Matching a wanted density of states near the Fermi level within a set of films with (110) faces

The question is which of 15 films with (110) faces has a density of states near the Fermi level of 0.85 states/eV per atom, within 0.06 states/eV per atom. We calculate the density of states near the Fermi level one candidate at a time, with PBE in CP2K 2026.2.

Before choosing, we list the mean nearest-neighbour distance of each candidate, which earlier calculations have already provided.

```
candidate      crystal structure                     film  mean nearest-neighbour distance (Å)
ScAg(110)              CsCl type                    9.6 Å                                2.887
Hf2NiRu(110)             Heusler                    4.5 Å                                2.585
YAuPb(110)          half-Heusler                    7.1 Å                                2.954
NiW2(110)                 I4/mmm                    9.0 Å                                2.594
Hf7Ta2C9(110)                  –  14 Å, Ta at the surface                                2.238
WGe2(110)                 I4/mmm                    7.0 Å                                2.597
Pd(110)                      fcc                    9.8 Å                                2.737
TaNbMo2(110)             Heusler                    9.0 Å                                2.733
WSiGe(110)                     –   9 Å, Ge at the surface                                2.560
AlCo(110)                      –   8 Å, Al at the surface                                2.425
ZrTiN2(110)               P4/mmm                    4.5 Å                                2.126
SrAg2(110)                     –   8 Å, Ag at the surface                                2.964
TiAlCoRh(110)               P4mm                    4.2 Å                                2.448
W(110)                       bcc                    6.8 Å                                2.693
ZrN(110)               rock salt                    9.7 Å                                2.226
```

Among films with (110) faces, a larger mean nearest-neighbour distance has mostly gone with a higher density of states near the Fermi level in earlier results. We use this to decide which candidate to try.

First we calculate Hf2NiRu(110) and obtain 0.76 states/eV per atom.

The value falls short, so we go to WGe2(110), whose mean nearest-neighbour distance of 2.597 Å is larger. We obtain 0.60 states/eV per atom.

The result for WGe2(110) moved away from the target, against the rule of thumb, so the mean nearest-neighbour distance is not all that counts. We continue with the search. We are below the target, so we move to a larger mean nearest-neighbour distance and take TaNbMo2(110) (2.733 Å). The result is 0.92 states/eV per atom.

If we draw a straight line through the last two results, the target falls at a mean nearest-neighbour distance of roughly 2.703 Å. The closest candidate left is W(110), at 2.693 Å, which yields 0.89 states/eV per atom.

That matches the target of 0.85 states/eV per atom, so this crystal is the one sought.